Crystals that contain tellurium: search for a set volume per atom

The target was a volume per atom of 33.697 Å³, within 0.300 Å³, among 9 crystals that contain tellurium. Each candidate was calculated separately with PET-OMat-S+D3(BJ) in UPET.

For all candidates, the mean atomic mass had been known in advance:

| candidate | structure | mean atomic mass (u) |
|---|---|---|
| Cd5HgTe3Se3 | Cm | 115 |
| Sc6Te7Se2 | C2/m | 88 |
| Bi4Te3 | C2/m | 174 |
| Te7Se5 | P1 | 107 |
| GaBiTe2Se | R3m | 123 |
| Zn3Te2Se | P3m1 | 88 |
| ZnCd2HgTe4 | I-4 | 125 |
| As2Te2Se | C2/m | 97 |
| Zn2Hg3Te4Se | Cm | 132 |

Earlier results for crystals that contain tellurium had shown that those with a higher mean atomic mass mostly had a larger volume per atom. This guided the choice of candidates.

The first candidate was Zn3Te2Se, with a volume per atom of 26.344 Å³. Since the value was below the target, the search moved to a higher mean atomic mass with Zn2Hg3Te4Se, at 132 u, which gave 30.977 Å³. This was too low, so a crystal with a higher mean atomic mass came next: Bi4Te3, with 174 u. It gave 33.850 Å³. This crystal met the tolerance, and the search stopped after three runs.